For Ta2Co3Mo3 (Amm2), the pressure giving a volume per atom of 14.12 Å³ within 0.03 Å³ is sought by calculation (PBE, SIESTA). Runs can be set up at 0, 2.5, 5, 7.5 and 10 GPa. Intermediate settings are not possible.

The first calculation, at 10 GPa, yields 14.01 Å³. With the value too low, 7.5 GPa is taken next, since pressure lowers the volume per atom. Obtained: 14.14 Å³. That meets the target 14.12 Å³ within tolerance. Search stopped after two runs.